**Which of the films with (11-20) faces has the wanted ionisation energy**

The aim is to find, among 11 films with (11-20) faces, a crystal whose ionisation energy is 5.633 eV, to within 0.050 eV. Candidates are calculated one after the other using HSE06 in VASP. All calculations start from structures that had already been relaxed with PBE.

From earlier calculations, the candidates have the following values of band gap.

```
candidate	crystal structure	film	band gap (eV)
ZnHgTeSe(11-20)	R3m	6.6 Å	1.9
CuAgCl2(11-20)	P3m1	7.9 Å	2.9
RhAgO2(11-20)	R-3m	9.3 Å	1.3
MgGeN2(11-20)	P3m1	8.1 Å	1.9
AlP(11-20)	wurtzite	7.8 Å	2.7
Hg3TeSeS(11-20)	P3m1	4.5 Å	1.9
Sn2SbCl(11-20)	R-3m	4.5 Å	0.9
AlGaSbAs(11-20)	P3m1	8.5 Å	1.8
CdHgS2(11-20)	R3m	6.3 Å	2.2
Mg5Se2S3(11-20)	R3m	4.1 Å	3.9
BeSnAs2(11-20)	R3m	4.0 Å	1.4
```

As a guide, earlier results show that films with (11-20) faces with a larger band gap mostly have a higher ionisation energy.

1. A first calculation for RhAgO2(11-20) yields an ionisation energy of 5.433 eV.
2. That is too low, so the next candidate has a larger band gap: BeSnAs2(11-20), with 1.4 eV. It gives 5.620 eV.

This is the crystal that was being looked for, so the search ends here.